We screened 9 crystals that contain zirconium for a Fermi velocity of 6.4 ×10⁵ m/s, within 0.2 ×10⁵ m/s, by calculating one candidate at a time with rSCAN in GPAW. The geometries were taken from an earlier relaxation with PBEsol.

For all candidates, the mean atomic mass was available beforehand and is listed below.

```
candidate          mean atomic mass (u)
ZrN (rock salt)                    52.6
ZrTa2 (I4/mmm)                    151.0
ZrAu2 (I4/mmm)                    161.7
BaLu2Zr (P-6m2)                   144.6
ZrZn2In (P4/mmm)                   84.2
ZrZn2Al (P4/mmm)                   62.2
ZrZnCu2 (Heusler)                  70.9
ZrZn2Ga (P4/mmm)                   72.9
ZrTiN2 (R-3m)                      41.8
```

Candidates were chosen according to earlier findings for crystals that contain zirconium, in which a higher mean atomic mass mostly accompanied a lower Fermi velocity.

The calculation for BaLu2Zr, the first candidate, yielded 2.9 ×10⁵ m/s.

To raise the result, we selected ZrZn2Ga, whose mean atomic mass of 72.9 u was lower, and obtained 6.8 ×10⁵ m/s.

The last two results, joined by a straight line, pointed to a mean atomic mass of about 80.3 u. Among those left, ZrZn2In was closest at 84.2 u, and it gave 6.5 ×10⁵ m/s.

The result met the target of 6.4 ×10⁵ m/s within the tolerance, and this crystal was taken as the one sought.